### Matching a target band gap within crystals of three elements

Among 11 crystals of three elements, we look for a band gap of 1.2 eV, within 0.1 eV, by computing one candidate at a time with HSEsol in VASP. A preceding relaxation with r2SCAN provides the crystal structures used here.

All candidates come with a known mean atomic mass, given in the following table.

<table>
<tr><th>candidate</th><th>structure</th><th>mean atomic mass (u)</th></tr>
<tr><td>NaLiSe2</td><td>P3m1</td><td>47</td></tr>
<tr><td>In3As2N</td><td>I-4m2</td><td>85</td></tr>
<tr><td>VAlO4</td><td>Cmmm</td><td>24</td></tr>
<tr><td>AgInTe2</td><td>P-4m2</td><td>119</td></tr>
<tr><td>LiV2O5</td><td>Pnma</td><td>24</td></tr>
<tr><td>LiSbSe2</td><td>P4/mmm</td><td>72</td></tr>
<tr><td>VInO3</td><td>R3c</td><td>43</td></tr>
<tr><td>Zr2GeO6</td><td>I4/mmm</td><td>39</td></tr>
<tr><td>Tl3AsO3</td><td>R3m</td><td>105</td></tr>
<tr><td>CaSnO3</td><td>cubic perovskite</td><td>41</td></tr>
<tr><td>TiTaO4</td><td>Cmmm</td><td>49</td></tr>
</table>

The choice of candidates follows a trend seen in earlier results for crystals of three elements. In these, a higher mean atomic mass usually comes with a smaller band gap.

Our first calculation, for VInO3, gives 1.9 eV.

A higher mean atomic mass should lower the result, so we calculate LiSbSe2, with 72 u, and find 0.0 eV.

A straight line through the last two results puts the target at a mean atomic mass of about 54 u. Of the remaining candidates, TiTaO4 comes closest (49 u) and gives 0.0 eV.

A lower mean atomic mass should raise the result, so we calculate NaLiSe2, with 47 u, and find 1.2 eV.

This makes it the crystal sought, and the search stops here.